# Finding a target electronic permittivity among crystals of three elements

Among 14 crystals of three elements, we look for one with an electronic permittivity of 6.2, within 0.2. We calculate candidates one by one with PBEsol in the unnamed plane-wave code. Earlier calculations give the minimum direct gap of each candidate:

\begin{tabular}{lrr}
\hline
candidate & structure & minimum direct gap (eV) \\
\hline
Zr3SnO8 & Immm & 2.54 \\
SrAg2O2 & I4\_1/amd & 1.51 \\
Na3VO4 & I-42m & 4.09 \\
KLiSe & P4/nmm & 2.61 \\
ZrTiO4 & I-4m2 & 2.54 \\
MgSiO3 & R3c & 5.50 \\
CaHfF6 & Fm-3m & 7.54 \\
MgCdTe2 & I-42d & 1.50 \\
Zn3CdS4 & P-43m & 1.72 \\
Pb2SO5 & C2/m & 3.22 \\
Al7As6P & R3m & 1.95 \\
SrHfO3 & R-3 & 4.63 \\
Na6CdI8 & Fm-3m & 2.57 \\
PaNa3F8 & I4/mmm & 4.48 \\
\hline
\end{tabular}

For crystals of three elements, earlier results link a larger minimum direct gap to a lower electronic permittivity in most cases. We let this steer the search.

For MgSiO3, our first candidate, the electronic permittivity is 3.4.

We need a higher value, so we choose Pb2SO5, with a smaller minimum direct gap of 3.22 eV. Its result is 4.1.

The result falls short, so we pick SrAg2O2, whose minimum direct gap is smaller at 1.51 eV. We obtain 6.3.

The result lies within the tolerance of the target, which makes this the crystal we seek.